For PbSe (rock salt) we are looking for the pressure that gives a volume per atom of 27.0 Å³, with a tolerance of 0.1 Å³. The calculations use PBE in GPAW. The settings we can run are 0, 2, 4 and 6 GPa, and those are the only ones available to us.

We begin at 0 GPa, which gives 29.9 Å³. Here the physics tells us where to go: pressure lowers the volume per atom. Our value is too high, so we step to 4 GPa and get 27.8 Å³. A straight line through the two most recent points crosses the target at about 5.5 GPa. Running at the nearest setting, 6 GPa, gives 27.0 Å³. Close enough, so no further runs are needed.